The question to be answered is at which biaxial strain in the (0001) plane the density of In5Sb4As (R3m) reaches 5.146 g/cm³, within 0.020 g/cm³. It is answered by calculations with optB88-vdW in SIESTA. Calculations can be carried out at the following settings only: 0, +1.5, +3 and +4.5 %.

A first run is made at 0 %, and a value of 5.352 g/cm³ is obtained. The next setting is fixed by the observation that stretching a crystal usually lowers its density. As the present value is too high, the run is made at +1.5 %. It gives 5.243 g/cm³. The linear estimate from the last two runs is about +2.8 %. Since +3 % is the nearest available setting, it is chosen, and it gives 5.138 g/cm³. This value is accepted, as it lies within the tolerance of the target.